# Setting the lattice parameter a of TaMoSe2S2 (P3m1) with the pressure: a worked example

Here is our question. At which pressure does the lattice parameter a of TaMoSe2S2 (P3m1) reach 3.2899 Å, within 0.0030 Å? We answer it with PBE+D3(BJ) calculations in VASP. Keep in mind that only a few settings are available. They are 0, 1.5, 3, 4.5 and 6 GPa.

The first run is at 1.5 GPa. It gives 3.2736 Å. The current value is too low. Here the physics helps, since pressure usually shortens the lattice parameters. The next setting is therefore 0 GPa. It gives 3.2901 Å. The result is close enough to the target of 3.2899 Å. We can stop the search now.